This search goes through 14 crystals with the Heusler structure, calculating the longitudinal speed of sound of each in turn with PET-OMAD-S in UPET, until one reaches 5.3 km/s within 0.1 km/s. For guidance, the known mean atomic mass of each candidate appears in the following table.

```
candidate  mean atomic mass (u)
LuZrRu2                   117.1
TiAlNi2                    48.1
ZrInNi2                    80.9
LiAg2Si                    62.7
HfZnCu2                    92.7
LiIn2Ru                    84.4
LuPd2Pb                   148.8
YInCu2                     82.7
YCu2Sn                     83.7
TiAlPd2                    71.9
TiGaNi2                    58.7
ZrAlNi2                    58.9
ScInNi2                    69.3
TiNbMo2                    83.2
```

Earlier results for crystals with the Heusler structure show that those with a higher mean atomic mass mostly have a lower longitudinal speed of sound. This guides the choice.

1. With TiNbMo2 as the starting point, the result is 5.1 km/s.
2. Since the result falls short of the target, TiAlPd2 follows, with a lower mean atomic mass of 71.9 u, and yields 5.1 km/s.
3. Below target, so the search moves to a lower mean atomic mass: LiAg2Si at 62.7 u gives 4.3 km/s.
4. This time the rule fails: LiAg2Si moves away from the target, so more than mean atomic mass is at play. The search proceeds. With the value too low, TiAlNi2 is tried next for its lower mean atomic mass of 48.1 u. Result: 6.2 km/s.
5. From the last two results, a straight line points to a mean atomic mass near 55.0 u. Running TiGaNi2, at 58.7 u, gives 5.5 km/s.
6. Linear estimate: a mean atomic mass near 61.7 u. The closest remaining candidate is ZrAlNi2 at 58.9 u, which yields 5.3 km/s.

With a result matching 5.3 km/s, this crystal is the one looked for. It took six runs.